Goal: the pressure that brings the volume per atom of MgGa6Ir6 (P6/mmm) to 15.66 Å³, within 0.05 Å³. Each run is a calculation with PBEsol in VASP 6.6.1. The setup allows runs at 0, 4, 8 and 16 GPa, with no settings in between or beyond these.

The first run, at 16 GPa, gives 14.58 Å³. So far the result is too low. It is known that pressure lowers the volume per atom. That points to 4 GPa as the next setting, and it gives 15.33 Å³. Linearly, the last two runs point to about −1.3 GPa. The run at 0 GPa, as close as the settings allow, gives 15.63 Å³. That is close enough to the target of 15.66 Å³, and the search stops after three runs.